At which biaxial strain in the (110) plane does the longitudinal speed of sound of B2PN (I-42d) reach 12.91 km/s, within 0.01 km/s? Calculations with PBEsol in Quantum ESPRESSO answer this. Only the settings 0, +0.5, +1 and +1.5 % are available for calculation.

Starting at +1.5 %, we get 12.64 km/s. The search starts at an extreme setting, and the value there is too low. That leaves only one direction to go. Setting +1 % comes next and yields 12.73 km/s.

A linear estimate places the target around 0.00 %. We take the nearest setting, 0 %, and obtain 12.91 km/s. That meets the target of 12.91 km/s within the tolerance, so no further runs are needed.

The following table collects each calculation from the text, in the sequence in which it ran.

```
strain (%)  longitudinal speed of sound (km/s)
1.5                                      12.64
1                                        12.73
0                                        12.91
```